### Locating a crystal with a set elastic constant C44 among elemental crystals

Sought: one of 16 elemental crystals with an elastic constant C44 of 65 GPa, within 6 GPa. Candidates are calculated one at a time with PET-OMat-S in UPET. Earlier calculations give the mean nearest-neighbour distance for each candidate, as follows.

<table>
<tr><th>candidate</th><th>mean nearest-neighbour distance (Å)</th></tr>
<tr><td>Sn (diamond)</td><td>2.881</td></tr>
<tr><td>Sc (hcp)</td><td>3.209</td></tr>
<tr><td>Sb (fcc)</td><td>3.384</td></tr>
<tr><td>Sc (fcc)</td><td>3.267</td></tr>
<tr><td>Pd (Fd-3m)</td><td>2.728</td></tr>
<tr><td>Ni (bcc)</td><td>2.414</td></tr>
<tr><td>C (P6_3/mmc)</td><td>1.544</td></tr>
<tr><td>Mg (P6_3/mmc)</td><td>3.177</td></tr>
<tr><td>Sn (fcc)</td><td>3.408</td></tr>
<tr><td>Rh (Fd-3m)</td><td>2.662</td></tr>
<tr><td>Sb (R-3m)</td><td>2.950</td></tr>
<tr><td>Y (hcp)</td><td>3.537</td></tr>
<tr><td>Si (Ia-3)</td><td>2.342</td></tr>
<tr><td>Sb (bcc)</td><td>3.284</td></tr>
<tr><td>Mg (hcp)</td><td>3.169</td></tr>
<tr><td>Tc (fcc)</td><td>2.735</td></tr>
</table>

Within elemental crystals, earlier results show mean nearest-neighbour distance and elastic constant C44 mostly moving in opposite directions, a larger mean nearest-neighbour distance with a lower elastic constant C44. This guides the search.

1. For Mg (P6_3/mmc), the first candidate, the elastic constant C44 is 15 GPa.
2. The value lies below the target, so Sn (diamond) is chosen for its smaller mean nearest-neighbour distance, 2.881 Å. It yields 24 GPa.
3. The value falls short of the target, so the next candidate has a smaller mean nearest-neighbour distance. Pd, at 2.728 Å, gives 69 GPa.

This meets the target within the tolerance, so the search ends here with this crystal.